Runs with PBEsol in VASP are used to find the biaxial strain in the (001) plane at which the volume per atom of Ir2Se3 (Pbcn) equals 17.76 Å³ within 0.05 Å³. Calculations are available only at the following settings: -1.5, 0, +1.5 and +3 %.

The search begins at 0 %, with a result of 18.09 Å³. So far the result is too high. It is known that stretching a crystal usually gives it more volume. The search therefore continues with −1.5 % and obtains 17.79 Å³. With this value inside the tolerance, no further runs are needed.